Objective: find the strain along [0001] under uniaxial stress at which the mean nearest-neighbour distance of C (P6_3/mmc) reaches 1.548 Å within 0.001 Å. Each run is a Tersoff calculation in LAMMPS 22 Jul 2025. Runs are available only at the following settings: -0.8, 0, +0.8 and +1.6 %.

Starting at 0 %, the result is 1.544 Å.
The current result is too low. It is known that stretching a crystal usually moves its atoms apart. Accordingly, +1.6 % is chosen next. Result: 1.548 Å.
The search is terminated: the tolerance is satisfied after two runs.